My aim was a crystal with a Young's modulus of 190 GPa, within 10 GPa, chosen from 10 crystals of four elements. I calculated each candidate's Young's modulus in turn with optB88-vdW in SIESTA.

Here is the volume per atom of each candidate, as found in earlier calculations.

| candidate | structure | volume per atom (Å³) |
|---|---|---|
| LiMgAgSn | F-43m | 19.287 |
| Rb2ZnNiCl6 | P-3m1 | 24.765 |
| K2SrSb2O7 | I4/mmm | 14.943 |
| Sc2AlInN4 | Cmmm | 11.263 |
| Pb2SeSO6 | Pm | 15.784 |
| Ca2H2BrCl | P4mm | 17.919 |
| Sc2AsPO8 | I-4m2 | 11.290 |
| Li2PbAsN | P4/mmm | 17.074 |
| Cs2AgBiBr6 | Fm-3m | 37.093 |
| ScAlInN3 | P3m1 | 11.126 |

Among crystals of four elements, earlier results suggest that a larger volume per atom mostly goes with a lower Young's modulus. That gave me a way to choose.

I started with Pb2SeSO6, which gives 61 GPa.

Since the value is too low, I chose ScAlInN3, with a volume per atom of 11.126 Å³, which is smaller. The result is 295 GPa.

Drawing a straight line through the last two results, I expect the target near a volume per atom of 13.216 Å³. The closest candidate left is K2SrSb2O7, at 14.943 Å³, which gives 129 GPa.

By a straight line through the last two points, the target should lie at a volume per atom near 13.540 Å³. I chose Sc2AsPO8 (11.290 Å³) and got 189 GPa.

That meets the target of 190 GPa, so this crystal is the one.